The aim is to find the share of I replaced by Br that brings the volume per atom of Mg2PbI6 (R3m) to 29.02 Å³, within 0.30 Å³. This is done by a sequence of calculations with PET-OMat-S+D3(BJ) in UPET 0.3.1. The settings open to calculation are restricted to 0, 8.3, 50, 83.3 and 100 %.

A first calculation is made at 8.3 %, giving 35.26 Å³.

Because the value is too high and the direction of the required change is not yet known, a second calculation is performed at 83.3 %. The result is 30.34 Å³.

Although the value moved towards the target, it did not reach it. The setting is therefore taken further, to 100 %, which gives 28.93 Å³.

This value lies within the tolerance of the target, so the search is concluded after three runs.